This page tracks a search: what biaxial strain in the (0001) plane brings the strain normal to the plane of NbCrW2N4 (P3m1) to -1.006 %, to within 0.100 %? The calculations use PBEsol in the unnamed plane-wave code. Only -2, -1, +1 and +2 % are available as settings for the runs.

We begin with +1 %, which gives -0.512 %.

The current value is too high. Physics tells us that a crystal that is stretched in a plane usually gets thinner across it. On that basis we pick +2 % next and get -1.005 %.

This meets the target of -1.006 % within the tolerance, which ends the search after two runs.